# Screening crystals of space group P-42m by density

This search covers 8 crystals of space group P-42m. The goal is a density of 5.30 g/cm³, within 0.03 g/cm³. Each candidate is calculated in turn with r2SCAN in VASP. The mean atomic mass is already known for each candidate. It is listed below.

| candidate | mean atomic mass (u) |
|---|---|
| In2CdSe4 | 94.0 |
| CaBe6CdS8 | 28.9 |
| Cu2HgI4 | 119.3 |
| SiGe5Sn2 | 78.6 |
| Hg4TeSe2S | 140.0 |
| Cd4TeSe2S | 95.9 |
| Zn4TeSe2S | 72.4 |
| CaZnCd2O4 | 49.3 |

Earlier results for crystals of space group P-42m show a trend. Those with a higher mean atomic mass mostly have a higher density. This trend guides the choice of candidates.

1. First, Zn4TeSe2S is calculated. It gives 5.16 g/cm³.
2. This is too low. So a crystal with a higher mean atomic mass is next: SiGe5Sn2, with 78.6 u. It gives 5.17 g/cm³.
3. The value falls short of the target. The search moves to a higher mean atomic mass. In2CdSe4 has 94.0 u and gives 5.32 g/cm³.

This crystal reaches 5.30 g/cm³ within the tolerance. The search stops here.